This section describes how I searched for the share of N replaced by C at which the lattice parameter a of HfMoN2 (P-6m2) equals 3.0162 Å within 0.0010 Å, with calculations at the PET-OMat-S level in UPET 0.3.1. Only 0, 5.56, 12.5 and 25 % can be used as settings.

At 5.56 %, the first calculation yields 3.0023 Å. Because the result is too low and a single point gives no direction, the next run was at 12.5 %. It yields 3.0071 Å.

A straight line through the last two runs reaches the target at about 25.7 %. The nearest available setting is 25 %, which gives 3.0169 Å. This is within the tolerance of the target, so I stopped the search here.